Calculations with PBE, performed in Quantum ESPRESSO 7.5, are used to find the biaxial strain in the (001) plane that brings the strain normal to the plane of NaLiC2 (C2/c) to −1.39 % within 0.10 %. Runs can be carried out at -1.5, -0.75, +0.75 and +1.5 % and at no other settings.

At +0.75 %, a value of −0.67 % is obtained.

The last value was found to be too high. This points to the side of +1.5 %, because a crystal that is stretched in a plane usually gets thinner across it, and a value of −1.34 % was obtained with that setting. Since the deviation from −1.39 % is within the tolerance, this setting was accepted and the search was terminated after two runs.